### Searching crystals that contain yttrium for a target density of states near the Fermi level

Target: a density of states near the Fermi level of 0.46 states/eV per atom, within 0.03 states/eV per atom. The candidates are 11 crystals that contain yttrium. Their density of states near the Fermi level is calculated one by one with PBEsol in VASP.

Each candidate already has a calculated mean nearest-neighbour distance. The values are as follows.

| candidate | mean nearest-neighbour distance (Å) |
|---|---|
| YCd (CsCl type) | 3.20 |
| YPtSn2 (P4/mmm) | 3.09 |
| YRh2Ge2 (I4/mmm) | 2.57 |
| LuYGa2In4 (Pmm2) | 3.09 |
| YPb2PS6 (Fm-3m) | 2.47 |
| YGa3B3 (R3m) | 1.96 |
| Y3AsSe3 (R3m) | 2.88 |
| YZn5 (P6/mmm) | 2.63 |
| YCoAgB2 (I-4m2) | 2.18 |
| ErYInCd (F-43m) | 3.21 |
| YScGa2N4 (Cmmm) | 2.22 |

Earlier results for crystals that contain yttrium show a trend. Those with a larger mean nearest-neighbour distance mostly have a higher density of states near the Fermi level. This guides the choice. The rule applies only to crystals that contain yttrium.

1. The opening candidate is YPb2PS6, with a result of 0.36 states/eV per atom.
2. The value falls short. A larger mean nearest-neighbour distance should help. YRh2Ge2 has 2.57 Å and gives 0.47 states/eV per atom.

The match is found. The search ends here, after two runs.